**Finding the strain along [11-20] under uniaxial stress that gives Si3N4 (P6_3/m) the wanted volume per atom**

For Si3N4 (P6_3/m), we search for the strain along [11-20] under uniaxial stress that gives a volume per atom of 10.542 Å³, with a tolerance of 0.007 Å³. The calculations use PET-MAD-S 1.6 in UPET. Calculations are limited to this set: 0, +1, +2 and +3 %.

We start at 0 % and get 10.394 Å³. A value that is too low has to be corrected, and because stretching a crystal usually gives it more volume, the correction means going to +1 %. That run gives 10.441 Å³. The linear estimate from the last two runs is about +3.1 %. At +3 %, the nearest available setting, we get 10.537 Å³. With 10.537 Å³ at +3 %, we are within tolerance, so the search ends here after three runs.

The table below lists every run described above, in the order in which it was made.

```
strain (%)	volume per atom (Å³)
0	10.394
1	10.441
3	10.537
```